Adjusting share of Cr replaced by Mo to reach a target volume per atom in NbCr2 (cubic Laves)

To find the share of Cr replaced by Mo that gives NbCr2 (cubic Laves) a volume per atom of 13.68 Å³ (within 0.20 Å³), we ran a series of r2SCAN calculations in VASP. Keep in mind that the calculations are available at 0, 25, 50, 75 and 100 % and at no other settings.

Run 1 is at 75 % and yields 16.28 Å³. Since the value is too high and one run says nothing about direction, we add a run at 25 %, which yields 14.57 Å³. The last step went the right way but not far enough. Going further, to 0 %, gives 13.67 Å³. That meets the target within the tolerance, which ends the search after three runs.

Below is the complete list of runs, kept in the order in which they were done.

```
share replaced (%)  volume per atom (Å³)
75                                 16.28
25                                 14.57
0                                  13.67
```